**Finding the pressure that gives InBN2 (R3m) a chosen lattice parameter a**

The question here is at which pressure the lattice parameter a of InBN2 (R3m) reaches 3.05 Å, to within 0.01 Å. We answer it with optB88-vdW calculations in VASP. We can run calculations at 0, 2.5, 5 and 10 GPa and at no other settings.

The search begins with a run at 0 GPa, giving 3.09 Å. The current value is too high. It is known that pressure usually shortens the lattice parameters, so 5 GPa is the sensible next step. The run at 5 GPa gives 3.05 Å. This meets the target of 3.05 Å within the tolerance, so no further runs are needed.